Search among crystals that contain sulfur for a target density

Using the unnamed code and PBEsol, the density is calculated for candidates from a set of 14 crystals that contain sulfur, one at a time, until a value within 0.200 g/cm³ of 3.514 g/cm³ is found. The mean atomic mass of each candidate is already known and is listed below.

```
candidate      structure  mean atomic mass (u)
CuAu2PS4             I-4                 77.09
KLuS2               R-3m                 69.55
YCuSO             P4/nmm                 50.13
TiS2                Pa-3                 37.33
Ca3Zn2CdSe3S3       P31m                 58.04
Ca3GeS             Pm-3m                 44.98
ZnAg2SiSe2S2          C2                 66.41
Li8S3O             Pm-3m                 13.97
Cd2SnPbS4           Cmmm                 84.87
AlPSe2S2              C2                 46.67
CdCu2SiS4         Pmn2_1                 49.48
Ga3CuP2S2          P-4m2                 49.85
Ca4As2S             P3m1                 48.89
GaInS3               R32                 56.14
```

For crystals that contain sulfur, earlier results indicate that mean atomic mass and density mostly rise together: a higher mean atomic mass goes with a higher density. This relation is used to select candidates.

Starting with Ga3CuP2S2, the calculation yields a density of 4.311 g/cm³.

To lower the result, TiS2 is chosen, whose mean atomic mass is lower (37.33 u). Its value is 3.570 g/cm³.

The search is complete: the crystal sought has been identified after two runs.